Which of the crystals that contain titanium has the wanted density

Goal: which of 9 crystals that contain titanium has a density of 10.0 g/cm³, within 0.2 g/cm³? Density calculated one candidate at a time, with PET-OMat-S in UPET. Mean atomic mass is already known for every candidate. Listed below.

<table>
<tr><th>candidate</th><th>structure</th><th>mean atomic mass (u)</th></tr>
<tr><td>Hf2TiSiO8</td><td>P2</td><td>46.7</td></tr>
<tr><td>Ti2AlN3</td><td>P-3m1</td><td>27.5</td></tr>
<tr><td>HfTiO4</td><td>C2</td><td>48.4</td></tr>
<tr><td>TiV3O8</td><td>Imm2</td><td>27.4</td></tr>
<tr><td>ZrHf3Ti2N6</td><td>Pm</td><td>67.2</td></tr>
<tr><td>Ti2Ni3PdSi2</td><td>Pmm2</td><td>54.3</td></tr>
<tr><td>TiCoNi2Si4</td><td>Pm</td><td>42.1</td></tr>
<tr><td>TiTa</td><td>Cmmm</td><td>114.4</td></tr>
<tr><td>ZrHfTi2Re8</td><td>P3m1</td><td>154.6</td></tr>
</table>

Among crystals that contain titanium, earlier results link a higher mean atomic mass to a higher density in most cases. The choice follows this.

First candidate: Ti2Ni3PdSi2. Density: 7.0 g/cm³.

This is below the target, so a crystal with a higher mean atomic mass is next: ZrHf3Ti2N6, with 67.2 u. It gives 10.0 g/cm³.

Result for ZrHf3Ti2N6 is 10.0 g/cm³, close enough to 10.0 g/cm³. Search ends after two runs.